Search over share of O replaced by Se for MgO (rock salt), target refractive index at 589 nm 2.368 within 0.030, using LAK in VASP. Choice of setting is restricted to 0, 25, 75 and 100 %.

Start at 0 %, giving 1.671. With the first run at an end of the range and its value too low, only one direction is left. Running 75 % gives 2.383. This lies within tolerance. No further runs are needed. For exactly 2.368, interpolation between runs gives about 73.4 %.